# Finding a crystal with a wanted formation energy among crystals of space group P4mm that contain platinum

Among 13 crystals of space group P4mm that contain platinum, which has a formation energy of -0.75 eV/atom? We accept a deviation of 0.03 eV/atom. The formation energy comes from SevenNet-l3i5 calculations in SevenNet, one candidate at a time.

The table gives the known mean atomic mass of each candidate.

```
candidate    mean atomic mass (u)
Ni3Pt2MoSi6                  69.2
CdFePtPb                    142.6
Al4CoNi2Pt                   59.9
CoNiPtRu3                   102.7
Fe2Co3Pt3                   109.2
Mn3CoNiPt                    79.6
AlAgPtIr                    130.5
MnFeNi3Pt3                  109.0
MnFeNiPt                     91.1
MnCoNi3Pt3                  109.4
Co3Ni3Pt2                    92.9
Al3NiPtRu                    72.6
CoNiCu3Pt                    83.9
```

In crystals of space group P4mm that contain platinum, a higher mean atomic mass tends to come with a higher formation energy. Earlier results show this, and it steers the next pick.

First comes MnFeNiPt, with a result of -0.10 eV/atom.

That is too high. So we take a crystal with a lower mean atomic mass: Ni3Pt2MoSi6, at 69.2 u. It gives -0.44 eV/atom.

This lies above the target. We move to a lower mean atomic mass and pick Al4CoNi2Pt (59.9 u). It gives -0.74 eV/atom.

This is the crystal we looked for.